The biaxial strain in the (001) plane at which the in-plane stress of NbVSe4 (Cmmm) comes to -4.23 GPa, within 0.40 GPa, is sought. Calculations were performed with PBEsol in VASP. No settings other than -2, -1, +1 and +2 % were considered in the calculations.

A first run is made at -1 %. It gives -1.96 GPa. The next run used -2 %, which gave -4.00 GPa. This setting was chosen on the side indicated by physics, since more stretching needs more tensile stress and the preceding value was too high. This value lies within the tolerance, so the search was concluded after two runs.